This section describes how I searched for the pressure at which the lattice parameter a of PdIr3SiGe (Pmma) equals 5.4527 Å within 0.0050 Å, with calculations at the PET-OMAD-S level in UPET. Only 0, 3, 6, 9 and 12 GPa can be used as settings.

I started at 0 GPa, which gives 5.4774 Å. I found the value to be too high. As pressure usually shortens the lattice parameters, the next setting to try was 6 GPa, and it gave 5.4231 Å. Drawing a straight line through the two most recent results puts the target at roughly 2.7 GPa. The nearest setting I can use is 3 GPa. It gives 5.4494 Å. This is within the tolerance of the target, so I stopped the search here.